Which biaxial strain in the (001) plane yields a density of 4.01 g/cm³ (within 0.01 g/cm³) for YScV2Si4S4 (I4mm)? We answer with PET-MAD-S 1.6 calculations in UPET 0.3.1. Runs are possible at 0, +0.8, +1.6 and +2.4 %, and at no other setting.

At +0.8 %, the first calculation yields 4.05 g/cm³. We know that stretching a crystal usually lowers its density. With the current value too high, this points to +2.4 %, which yields 3.96 g/cm³. The linear estimate from the last two runs points to about +1.51 %. We run at +1.6 %, the closest available setting, and obtain 4.01 g/cm³. With this run the target 4.01 g/cm³ is met within the tolerance. The search is complete after three runs.